We sought the biaxial strain in the (001) plane at which Mg2GeSnN4 (Pc) had a minimum direct gap of 2.860 eV, within 0.009 eV, and answered the question with HSE06@PBE in GPAW. All structures used here had first been relaxed with PBEsol. No settings other than -1, 0, +1 and +2 % could be used for the runs.

At 0 %, the first calculation yielded 3.001 eV.

As the result lay above the target and the direction was not yet known, a second run was made at -1 %. This gave 3.043 eV.

The change had moved the value away from the target. The search therefore turned to the other side, at +2 %, which gave 2.862 eV.

With 2.862 eV at +2 %, the target was met, and no further runs were needed. The search had taken three runs.

All calculations mentioned in this section appear below, listed in the sequence in which they were run.

| strain (%) | minimum direct gap (eV) |
|---|---|
| 0 | 3.001 |
| -1 | 3.043 |
| 2 | 2.862 |